**A target minimum direct gap among crystals that contain chlorine**

Task: pick out, from 8 crystals that contain chlorine, one with a minimum direct gap of 1.890 eV (within 0.080 eV). The minimum direct gap comes from optB88-vdW runs in SIESTA 5.4.2, one crystal per run. Before these calculations, each crystal structure had been relaxed with r2SCAN. The mean atomic mass is already known for every candidate. It is listed below.

| candidate | structure | mean atomic mass (u) |
|---|---|---|
| K2NiCl4 | P4/mmm | 39.8 |
| CsKLaAgCl6 | F-43m | 63.1 |
| GaSnCl5 | Immm | 52.2 |
| CsKAgSbCl6 | F-43m | 61.4 |
| K2PtCl4 | P4/mmm | 59.3 |
| K2PdCl4 | P4/mmm | 46.6 |
| CsKScAgCl6 | F-43m | 53.8 |
| YClO | P4/nmm | 46.8 |

Among crystals that contain chlorine, a higher mean atomic mass mostly goes with a larger minimum direct gap. We use this to choose the next candidate. We begin with CsKAgSbCl6. It gives 2.398 eV. A lower mean atomic mass should bring the value down. So we try K2PtCl4, at 59.3 u. The result is 1.856 eV. That is the crystal we wanted. It took two runs.